Search over biaxial strain in the (0001) plane for a wanted strain normal to the plane of ZnHgSeS (R3m)

At which biaxial strain in the (0001) plane does the strain normal to the plane of ZnHgSeS (R3m) reach -1.8 % within 0.2 %? Determined by calculations with PET-MAD-S 1.6+D3(BJ) in UPET. The available settings are limited to -3, -1.5, +1.5 and +3 %.

Run 1 at -1.5 %: 1.2 %. The result is too high, and a crystal that is stretched in a plane usually gets thinner across it. The search therefore continues with +1.5 %, giving -1.1 %. A straight line through the last two results points to about +2.4 %. The nearest setting, +3 %, gives -2.2 %. Search ended without a match. Results for the adjacent settings +1.5 % and +3 % enclose -1.8 % but are outside tolerance. +3 % comes closest with -2.2 %, and a straight line between the two crosses the target near +2.5 %.